The question here concerns AlInAs2 (P-3m1): for what pressure is its mean nearest-neighbour distance equal to 2.5980 Å, within 0.0020 Å? I address it with rVV10, as implemented in Quantum ESPRESSO 7.5. Calculations are available only at the following settings: 0, 1, 2 and 3 GPa.

At 0 GPa, the starting point, the result is 2.6292 Å. It is known that pressure usually brings the atoms closer together. With the current value too high, this points me towards 1 GPa, where the result is 2.6135 Å. On a linear estimate from the last two runs, the target lies at about 2.0 GPa. The next run was therefore at 2 GPa, which is as close as the settings allow, and it gives 2.5992 Å. With this result inside the tolerance, no further runs are needed. The search took three runs.